## AlGa2InO6 (Cm): minimum direct gap controlled by biaxial strain in the (100) plane

A series of PBEsol calculations with SIESTA 5.4.2 was used to identify the biaxial strain in the (100) plane at which the minimum direct gap of AlGa2InO6 (Cm) comes to 1.94 eV, within 0.01 eV. The structures entering these calculations had been optimized with PBE. Calculations are available only at the following settings: 0, +0.5, +1 and +1.5 %.

The first setting, 0 %, gives a value of 1.97 eV.

A value above the target at the limiting setting restricted the search to the settings on the opposite side. Accordingly, +1 % was chosen for the second run, and it gave 1.91 eV.

Drawing a straight line through the two most recent runs gives an estimate of about +0.50 %. The nearest setting available is +0.5 %, which yields 1.94 eV.

The result is within the tolerance, so no further runs were required.

The following table gathers the runs described above, arranged in the order in which they were made.

```
strain (%)  minimum direct gap (eV)
0                              1.97
1                              1.91
0.5                            1.94
```